LaYAl2O6 (R32): setting the density by strain along [0001] under uniaxial stress

Goal of this search: a density of 6.00 g/cm³ for LaYAl2O6 (R32), with a tolerance of 0.01 g/cm³. The setting varied is strain along [0001] under uniaxial stress. Calculations use r2SCAN in VASP. Each run must use one of the listed settings. These are -2, -1, 0, +1 and +2 %.

Run one is at 0 %. It yields 5.96 g/cm³. Our value is too low. Because stretching a crystal usually lowers its density, the search moves toward -1 %. That run gives 6.00 g/cm³. It meets the tolerance. In total the search took two runs.